The question here is at which biaxial strain in the (001) plane the strain normal to the plane of Mn2ZnCdTe4 (Cm) reaches −2.4 %, within 0.2 %. We answer it with PBEsol calculations in Quantum ESPRESSO 7.5. Only the settings -2, -1, +1 and +2 % were available for the runs.

At +1 %, the starting point, the result is −1.2 %.

Because a crystal that is stretched in a plane usually gets thinner across it, a result that is too high tells us which side of the range to try next. We therefore choose +2 % and obtain −2.4 %. This is within the tolerance, and the search ends with two runs in total.